At which biaxial strain in the (100) plane does the mean nearest-neighbour distance of Ni3Sn2Sb2 (C2/m) equal 2.5904 Å, within 0.0030 Å? Calculations with PBEsol in VASP 6.6.1 settle it. Only -2, -1, 0, +1 and +2 % can be used. Other settings are not available for runs.

A first calculation at +2 % gives 2.5997 Å. So far the result is too high. Since stretching a crystal usually moves its atoms apart, the search moves to +1 %. That run gives 2.5888 Å. That is close enough to 2.5904 Å. No further runs are needed.